Finding the biaxial strain in the (100) plane that gives SnSiO4 (P2) the wanted in-plane stress

This entry tracks the search for the biaxial strain in the (100) plane that brings the in-plane stress of SnSiO4 (P2) to -0.8 GPa, within 0.1 GPa, using rigid-ion Morse calculations in LAMMPS 22 Jul 2025. We only have calculations at -1.6, -0.8, +0.8 and +1.6 %, so those are the settings to choose from.

We start at +0.8 %, which gives 0.5 GPa. So far the result is too high. We know that more stretching needs more tensile stress, so the search moves to -1.6 %. That run gives -0.8 GPa. This lands within the tolerance around the target of -0.8 GPa, so no further runs are needed.